Target: a volume per atom of 16.446 Å³ (tolerance 0.010 Å³) for BaNaVF6 (P312), to be reached by adjusting the biaxial strain in the (0001) plane. Method PBEsol, code GPAW. No settings other than -1, -0.5, 0, +0.5 and +1 % can be run.

The search begins at 0 %, which gives 16.382 Å³.

Stretching a crystal usually gives it more volume. With the value too low, +1 % is the next setting, and it yields 16.499 Å³.

The last two results, joined by a straight line, reach the target at about +0.55 %. At +0.5 %, the nearest available setting, the result is 16.442 Å³.

That meets the target of 16.446 Å³. Search complete.